We are looking among 9 crystals that contain zinc for one with a Young's modulus of 125.6 GPa, to within 3.0 GPa. Each candidate is calculated separately with PET-OMat-S in UPET 0.3.1. Before starting, it helps to have the volume per atom of each candidate at hand. These values come from earlier calculations:

```
candidate    structure  volume per atom (Å³)
ZnCd9Hg2S12         Cm                  25.8
Zn2NiPt           Pmmm                  13.4
ZnCdHg2S4         P3m1                  25.0
ZnSn5Se5S           Pm                  29.5
SrZnPdGe2        I-4m2                  20.3
Zn2Ni2SbAs        P4mm                  15.3
MgZn3Te4         P-43m                  30.8
Zn4Be2Se3S3         Cm                  19.7
DyLuZn17           R3m                  16.0
```

To pick candidates we lean on earlier results for crystals that contain zinc: those with a larger volume per atom mostly have a lower Young's modulus. We begin with ZnCd9Hg2S12 and obtain 48.4 GPa. The result is below the target. We move to a smaller volume per atom and pick Zn2Ni2SbAs (15.3 Å³), which gives 67.3 GPa. Too low. The next candidate is Zn2NiPt, with a smaller volume per atom of 13.4 Å³, and it gives 164.9 GPa. Closing this search with no result. The volume per atom we need lies between 13.4 Å³ and 15.3 Å³, judging from the results and from the rule we used to choose candidates. There is no candidate left untried in that range. Our best result was 164.9 GPa, obtained for Zn2NiPt.